We search 11 mercury-doped crystals for a change in volume per atom of 1.852 %, within 0.200 %. The calculations use r2SCAN in VASP 6.6.1. One candidate is done at a time.

Below is the distance to the site's neighbours for each candidate, taken from earlier calculations.

```
candidate	crystal structure	defect	mean distance to neighbours (Å)
AlIn3P4	P-43m	Hg-doped, cell of 32 atoms	2.5514
Li2ZrTeO6	R3	Hg-doped, cell of 40 atoms	2.1770
V2AlC	P6_3/mmc	Hg-doped, cell of 32 atoms	2.8456
SrAlGeH	P3m1	Hg-doped, cell of 72 atoms	2.0951
Al2GaInS6	R3	Hg-doped, cell of 30 atoms	2.7057
BAs	zinc blende	Hg-doped, cell of 32 atoms	2.4332
Al2Pt	antifluorite	Hg-doped, cell of 24 atoms	2.6931
AlIn2N3	P3m1	Hg-doped, cell of 24 atoms	2.3085
Al2In3Sb3As2	R3m	Hg-doped, cell of 30 atoms	2.7688
InAgSe2	R-3m	Hg-doped, cell of 28 atoms	2.8681
NbAl10W	P312	Hg-doped, cell of 48 atoms	2.8714
```

In mercury-doped crystals, the change in volume per atom is mostly smaller where the distance to the site's neighbours is larger. Earlier results show this, and we use it to choose.

Hg-doped BAs is calculated first. It gives 5.155 %.

Too high. Next comes a crystal with a larger distance to the site's neighbours, Hg-doped InAgSe2 (2.8681 Å). Result: -0.287 %.

From the last two results, a straight line gives a distance to the site's neighbours of about 2.6972 Å. The candidate Hg-doped Al2Pt, at 2.6931 Å, is nearest. It gives 1.957 %.

This crystal matches the target 1.852 %. The search stops after three runs.